Out of 12 crystals of space group I-4, which one has a transverse speed of sound of 3.14 km/s, to within 0.09 km/s? I calculated the candidates one by one with r2SCAN in GPAW.

The mean nearest-neighbour distance values below come from earlier calculations, one for each candidate.

| candidate | mean nearest-neighbour distance (Å) |
|---|---|
| InTlAg2S4 | 2.5104 |
| Mg2SiGeP4 | 2.3372 |
| GaAgHg2Te4 | 2.7121 |
| NaSrLiGeS4 | 2.4287 |
| NaAl2AgSe4 | 2.4837 |
| ZnAlCdAgS4 | 2.3428 |
| ZnInCdCuS4 | 2.3710 |
| Cd2SnPbP4 | 2.5479 |
| ZnCu2SiS4 | 2.2131 |
| Be2SiGeP4 | 2.2048 |
| In2CdSe4 | 2.6121 |
| AlCdCuHgSe4 | 2.4763 |

In crystals of space group I-4, the mean nearest-neighbour distance and transverse speed of sound have tended to move in opposite directions in earlier results: a larger mean nearest-neighbour distance mostly means a lower transverse speed of sound. That guides the search. First up is ZnInCdCuS4, and its transverse speed of sound is 2.36 km/s. This is too low. Going to a smaller mean nearest-neighbour distance leads to ZnCu2SiS4, at 2.2131 Å, which gives 3.08 km/s. So this is the one, and the search ends after two runs.